Runs in tblite 0.8.0 with GFN1-xTB are used to find the strain along [100] under uniaxial stress at which the mean nearest-neighbour distance of Si3Ge2Sn (Imm2) comes to 2.4518 Å, to within 0.0005 Å. Runs are possible only at -2.4, -1.6, -0.8 and 0 %.

The first run, at -0.8 %, gives 2.4585 Å. -1.6 % is tried next because the value so far is too high and stretching a crystal usually moves its atoms apart. The result is 2.4550 Å. Drawing a straight line through the last two results puts the target near -2.33 %. At -2.4 %, the nearest available, the value is 2.4516 Å. This is close enough, and the search ends.